To identify the biaxial strain in the (001) plane giving a mean nearest-neighbour distance of 2.1929 Å (tolerance 0.0008 Å) for Ba2HfRuO6 (P4/mmm), we performed r2SCAN calculations in VASP at several settings. Runs are available at -1.6, -0.8, 0, +0.8 and +1.6 % and at no other settings.

We began at -1.6 %, which yields 2.1854 Å.

The current value is too low. As stretching a crystal usually moves its atoms apart, the appropriate next setting is -0.8 %, and this yields 2.1931 Å. As this falls within the tolerance, the search stops, having taken two runs in total.